Finding the biaxial strain in the (010) plane that gives W2MoO9 (Cmmm) the wanted mean nearest-neighbour distance

We want to know at what biaxial strain in the (010) plane the mean nearest-neighbour distance of W2MoO9 (Cmmm) comes to 1.920 Å, give or take 0.001 Å. To find out, we run PBEsol in GPAW. Runs can only be done at the following settings: 0, +1, +2 and +3 %.

Our starting point is 0 %, with a result of 1.898 Å. We know that stretching a crystal usually moves its atoms apart. With the current value too low, that points towards +1 %, and the run there gives 1.906 Å. A linear estimate from the last two runs points to about +2.8 %. We take +3 %, the closest available setting, and get 1.921 Å. The result lies within the tolerance, which completes the search.

All runs from this page are collected below, in the order in which they were done.

| strain (%) | mean nearest-neighbour distance (Å) |
|---|---|
| 0 | 1.898 |
| 1 | 1.906 |
| 3 | 1.921 |